# A search of crystals that contain tungsten for a given mean nearest-neighbour distance

The task is to find a crystal with a mean nearest-neighbour distance of 1.8859 Å, within 0.0300 Å, among 10 crystals that contain tungsten. The mean nearest-neighbour distance of each candidate is computed separately with PBE in SIESTA 5.4.2.

The table lists the known mean atomic mass of every candidate.

| candidate | structure | mean atomic mass (u) |
|---|---|---|
| WMo2 | I4/mmm | 125.25 |
| ReW3O12 | Amm2 | 58.11 |
| K2AgWF6 | Fm-3m | 48.39 |
| Ru3WO8 | P2/m | 51.25 |
| NbAlW | P-6m2 | 101.24 |
| TiWO5 | Amm2 | 44.53 |
| W3Si5Ge | Cm | 84.95 |
| TiW | Cmmm | 115.85 |
| VWN | P4/nmm | 82.93 |
| W6Mo | C2/m | 171.28 |

The choice is guided by a trend seen in earlier results for crystals that contain tungsten: a higher mean atomic mass mostly comes with a larger mean nearest-neighbour distance.

1. A first calculation, for K2AgWF6, yields a mean nearest-neighbour distance of 2.3178 Å.
2. This result is too high. A crystal with a lower mean atomic mass is tried next. That is TiWO5, with a mean atomic mass of 44.53 u. It gives 1.8937 Å.

Since this agrees with the target 1.8859 Å, the crystal sought has been found.